The question is which of 12 crystals of three elements comes within 0.05 km/s of a transverse speed of sound of 2.06 km/s. Calculations with MACE-MPA-0 in MACE 0.3.16 check one candidate at a time.

Each candidate already has a calculated mean nearest-neighbour distance. The values are these:

```json
[
  {"candidate": "Au4TeSe5", "structure": "I4/m", "mean nearest-neighbour distance (Å)": 2.75},
  {"candidate": "NiCuPt", "structure": "P3m1", "mean nearest-neighbour distance (Å)": 2.55},
  {"candidate": "Ca4As2Se", "structure": "P-6m2", "mean nearest-neighbour distance (Å)": 2.82},
  {"candidate": "TiAl3Ir2", "structure": "P-3m1", "mean nearest-neighbour distance (Å)": 2.63},
  {"candidate": "NiIrSi2", "structure": "Pmn2_1", "mean nearest-neighbour distance (Å)": 2.36},
  {"candidate": "Cd3AsP", "structure": "Cmme", "mean nearest-neighbour distance (Å)": 2.72},
  {"candidate": "Ba4TeSe3", "structure": "Pm-3m", "mean nearest-neighbour distance (Å)": 3.39},
  {"candidate": "NiPdGe2", "structure": "P2_1/m", "mean nearest-neighbour distance (Å)": 2.42},
  {"candidate": "LiAsO3", "structure": "R-3c", "mean nearest-neighbour distance (Å)": 1.77},
  {"candidate": "ThZnIr", "structure": "P-62m", "mean nearest-neighbour distance (Å)": 2.80},
  {"candidate": "Si10GePb", "structure": "Cm", "mean nearest-neighbour distance (Å)": 2.39},
  {"candidate": "FeCoNi", "structure": "I4mm", "mean nearest-neighbour distance (Å)": 2.49}
]
```

The choice follows a trend seen in earlier results for crystals of three elements. Those with a larger mean nearest-neighbour distance mostly have a lower transverse speed of sound.

The candidate FeCoNi goes first and gives 2.91 km/s. The value is too high. Next comes Ca4As2Se, with a larger mean nearest-neighbour distance of 2.82 Å, and it gives 2.22 km/s. The result exceeds the target. We move to a larger mean nearest-neighbour distance and pick Ba4TeSe3 (3.39 Å), which gives 2.09 km/s. The result matches the target of 2.06 km/s within the tolerance. This is the crystal the search looks for.